This search covers 15 crystals of three elements and looks for a volume per atom of 19.354 Å³ within 0.700 Å³, using r2SCAN as implemented in GPAW 26.7.0 for one candidate after another.

We have the mean atomic mass for all candidates in hand. Here it is.

```
candidate         structure  mean atomic mass (u)
NbMoC2                 Pmm2                 53.22
CsCdBr3    cubic perovskite                 97.01
AlAgGe         half-Heusler                 69.16
SrMg2As2              P-3m1                 57.21
Si5GeSn2               P3m1                 56.31
Nb2AlCu                Pmmm                 69.09
HfSiC2                  R3m                 57.65
Al5BP6                 P3m1                 27.63
Ti3TaW4                Cmmm                132.49
Ti2AlCu              P4/mmm                 46.57
SrCd2Si2              P-3m1                 73.72
ScAgS2                 P3m1                 54.24
MnSO4                  Cmcm                 25.17
In2CdSe4              P-42m                 93.99
AlInAs2               P-4m2                 72.91
```

To pick candidates we lean on earlier results for crystals of three elements: those with a higher mean atomic mass mostly have a larger volume per atom.

We start with CsCdBr3, which gives 34.045 Å³. Too high. The next candidate is Al5BP6, with a lower mean atomic mass of 27.63 u, and it gives 19.188 Å³. That is close enough to 19.354 Å³, and this crystal is the one we were after.